Strain normal to the plane of Cd2SeS (R-3m) as a function of biaxial strain in the (0001) plane

The target is a strain normal to the plane of -1.4 % ± 0.1 % for Cd2SeS (R-3m). The required biaxial strain in the (0001) plane is found from PBE runs in VASP. The accessible settings are restricted to -1.6, -0.8, +0.8 and +1.6 %.

The first run, at -1.6 %, gives 1.4 %. The result so far is too high. Given that a crystal that is stretched in a plane usually gets thinner across it, +0.8 % is run next and yields -0.7 %. A straight line through the last two runs reaches the target at about +1.60 %. The nearest available setting, +1.6 %, gives -1.4 %. With this result within tolerance, the search for -1.4 % ends.